**Searching among crystals that contain caesium for a target mean nearest-neighbour distance**

Among 9 crystals that contain caesium, we look for a mean nearest-neighbour distance of 2.2113 Å, allowing a tolerance of 0.0500 Å. The mean nearest-neighbour distance is computed with PBE+D3(BJ) in CP2K, one candidate at a time. The following table gives the mean atomic mass, which is known for all candidates.

```
candidate                   mean atomic mass (u)
Cs2Pb2BrCl5 (I4/mmm)                       93.74
CsCuF2 (R-3m)                              58.61
CsAs4F13 (I-4)                             37.75
Cs2KTeH (P4/mmm)                           86.71
CsAsH2O4 (P2_1)                            34.23
Cs2CdPbBr6 (Fm-3m)                        106.49
CsNa3 (P4/mmm)                             50.47
CsO (Immm)                                 74.45
CsCdBr3 (cubic perovskite)                 97.01
```

In crystals that contain caesium, as earlier results show, those with a higher mean atomic mass mostly also have a larger mean nearest-neighbour distance. The search is directed accordingly.

We start with Cs2CdPbBr6, which gives 3.0471 Å. The result lies above the target. Moving to a lower mean atomic mass, we calculate CsO (mean atomic mass 74.45 u) and find 2.2401 Å. The search thus ends with this crystal, which meets the target within the tolerance.